Volume per atom of Sn3TeSe5 (R3) as a function of biaxial strain in the (0001) plane

For Sn3TeSe5 (R3), we look for the biaxial strain in the (0001) plane that gives a volume per atom of 27.76 Å³ within 0.04 Å³. The volume per atom is calculated with r2SCAN+rVV10, using the unnamed code. The available settings are -1.5, -0.75, 0, +0.75 and +1.5 %. Values between them cannot be run.

Starting at 0 %, the calculation gives 27.46 Å³. The next run uses +0.75 % and gives 27.66 Å³. This choice follows from two facts: the value so far is too low, and stretching a crystal usually gives it more volume. The last step went the right way but not far enough. The next run is further on, at +1.5 %. It gives 27.84 Å³. No available setting meets the tolerance. The settings +0.75 % and +1.5 % are neighbours, and the target of 27.76 Å³ falls between their results. Of these, +1.5 % comes closest, with 27.84 Å³. Linear interpolation between them places the target at about +1.17 %.